The goal is a volume per atom of 25.24 Å³, within 0.05 Å³, for Si2Ge3Sn (I-4m2). The setting to adjust is the biaxial strain in the (001) plane, and each run uses PBE in the unnamed plane-wave code. Runs can only be set up at the following settings: 0, +1, +2 and +3 %.

A first calculation at 0 % yields 24.36 Å³. So far the result is too low, and it is known that stretching a crystal usually gives it more volume. The search therefore continues with +1 % and obtains 24.67 Å³. A straight line through the last two runs reaches the target at about +2.8 %. The nearest available setting is +3 %, which gives 25.26 Å³. Since this is within the tolerance, no further runs are needed. In total the search took three runs.

To summarise, the next table shows all of these runs in the order they were performed.

```
strain (%)  volume per atom (Å³)
0                          24.36
1                          24.67
3                          25.26
```